Which of 8 crystals of space group I-42d has a lattice parameter a of 5.6870 Å, within 0.0400 Å? The lattice parameter a is calculated for one candidate at a time with rSCAN in VASP. Each candidate's mean atomic mass, known in advance, is given below.

| candidate | mean atomic mass (u) |
|---|---|
| CaPbP2 | 77.31 |
| LiGaTe2 | 82.97 |
| MgSiP2 | 28.58 |
| LiGaSe2 | 58.65 |
| SiO2 | 20.03 |
| LiAlTe2 | 72.28 |
| MgPbP2 | 73.36 |
| SiPbP2 | 74.31 |

Candidates are selected according to a trend among crystals of space group I-42d: earlier results show that a higher mean atomic mass mostly goes with a larger lattice parameter a.

Starting with LiGaSe2, the result is 5.8606 Å.

The value is too high. MgSiP2 is calculated next, because its mean atomic mass of 28.58 u is lower. The result is 5.7098 Å.

MgSiP2 meets the target of 5.6870 Å with 5.7098 Å, after two runs.